### Selecting one of the crystals of space group P6_3/mmc by band gap

This section searches 8 crystals of space group P6_3/mmc for one with a band gap of 2.547 eV within 0.050 eV. Each candidate's band gap is calculated in turn with WC, using Quantum ESPRESSO 7.5. Prior to these calculations, all structures had been relaxed using PBEsol.

The candidates, with their previously known mean atomic masses, are these:

| candidate | mean atomic mass (u) |
|---|---|
| NiRu2 | 86.9 |
| Ca3ReH7 | 28.5 |
| Ba3ReH7 | 55.0 |
| CoRu2 | 87.0 |
| Mg3ReH7 | 24.2 |
| Sr3ReH7 | 41.5 |
| MgMoN2 | 37.1 |
| CoNiSi | 48.6 |

Earlier results for crystals of space group P6_3/mmc show that those with a higher mean atomic mass mostly have a smaller band gap, and this guides the choice of candidates.

First to be calculated is NiRu2, with a band gap of 0.000 eV.

The result lies below the target. The next choice, Mg3ReH7, has a lower mean atomic mass of 24.2 u and gives 2.562 eV.

This crystal is therefore the one being looked for.